Among 13 crystals that contain indium, one is sought whose band gap is 0.83 eV within 0.07 eV. Calculations with PBE in the unnamed code are run on one candidate after another. The candidates and their known mean atomic mass are as follows.

```
candidate    structure  mean atomic mass (u)
AlInO3          I4/mcm                  38.0
ScInCu2O4        P-3m1                  43.9
GaInN2          Pmn2_1                  53.1
AlInAsP          P-4m2                  61.9
Al2GaIn2P5         R3m                  50.8
Sc2AlInO6           R3                  32.8
GdSc2InO6        P-3m1                  45.8
Ga4In4As3P5       Amm2                  69.9
Y2AlGa2InN6         P1                  45.3
Cs9K3In2As6         Pm                  99.6
InAuSn            C2/m                 143.5
YSc2In3N6           Cm                  50.6
GaInO3             R3m                  46.5
```

For crystals that contain indium, the mean atomic mass and the band gap have mostly moved in opposite directions in earlier results. So we pick candidates with that in mind. Candidate one is GdSc2InO6, which gives 2.08 eV. Since the result is too high, we turn to Ga4In4As3P5, which has a higher mean atomic mass (69.9 u). It gives 0.34 eV. The linear estimate is a mean atomic mass of about 63.1 u. AlInAsP, whose mean atomic mass is 61.9 u, comes nearest and gives 0.85 eV. This is the crystal we were looking for, so the search stops here.